Using UPET with PET-MAD-S 1.6, we change the shear strain between [0001] and [1-100] for Zr2Ti3N5 (R-3m) until its mean nearest-neighbour distance lies within 0.0020 Å of 2.1575 Å. Only 0, +1.5, +3 and +4.5 % are available as settings for the runs.

At 0 %, the first result is 2.1737 Å.

Since the first run, at an extreme setting, came out too high, the search can only move in one direction. +1.5 % is next and yields 2.1587 Å. The result is close enough to 2.1575 Å, and the search ends here.